For Si (diamond) I wanted the share of Si replaced by Ge at which the volume per atom reaches 22.9 Å³, within 0.2 Å³. I searched for it with PET-OMat-S calculations in UPET 0.3.1. The available settings are 0, 25, 62.5, 75 and 100 %. No runs are possible between or beyond these values.

The first run, at 100 %, gave 24.0 Å³. Starting from the extreme setting gave a result above the target, so there was only one direction left to go. I moved to 75 %, and the result was 22.9 Å³. Since this lies within the tolerance, no further runs were needed. The search took two runs in total.